Which biaxial strain in the (0001) plane puts the volume per atom of YbMg2Sb2 (P-3m1) at 27.47 Å³, within 0.05 Å³? Calculations with PBEsol in VASP 6.6.1 settle it. Runs are only available at -1.5, -0.75, 0, +0.75 and +1.5 %.

A first run at +1.5 % gives 27.98 Å³. Stretching a crystal usually gives it more volume. With the current value too high, that points to +0.75 %, and the run there gives 27.71 Å³. Drawing a straight line through the last two results gives about +0.08 %. At 0 %, the closest setting, the result is 27.44 Å³. That is within the tolerance, so the search stops here.

Every run above is in the table below, in the order it was made.

| strain (%) | volume per atom (Å³) |
|---|---|
| 1.5 | 27.98 |
| 0.75 | 27.71 |
| 0 | 27.44 |